The aim was to find the biaxial strain in the (0001) plane at which the lattice thermal conductivity at 300 K of SrCN2 (R-3m) reached 8.01 W/(m K), within 0.10 W/(m K). This was determined by calculations with PET-OMAD-S in UPET. The available settings were limited to -1.6, -0.8, 0, +0.8 and +1.6 %, and no runs were made at other values.

The run at -0.8 % came first and gave 9.92 W/(m K). The result was too high, and by itself it could not show the direction to take. A run at 0 % followed and gave 9.35 W/(m K). The straight line through the two most recent results crossed the target near +1.88 %. At +1.6 %, the nearest available setting, the result was 7.96 W/(m K). This was within the tolerance, and the search ended.